I am searching for the pressure that brings the basal-plane product of resistivity and mean free path of Ca2N (R-3m) to 20.748 ×10⁻¹⁶ Ω m², within 0.090 ×10⁻¹⁶ Ω m². Each run is a PBE calculation in VASP 6.6.1. The settings open to me are 0, 1.5, 3 and 4.5 GPa, and nothing else.

I started at 3 GPa and got 21.277 ×10⁻¹⁶ Ω m². Too high. With a single point I cannot tell the direction, so I tried 1.5 GPa as well and got 21.826 ×10⁻¹⁶ Ω m². A straight line through the last two runs reaches the target at about 4.4 GPa. The nearest setting available is 4.5 GPa, which gives 20.749 ×10⁻¹⁶ Ω m². Good enough: the result is within tolerance, and I made three runs in total.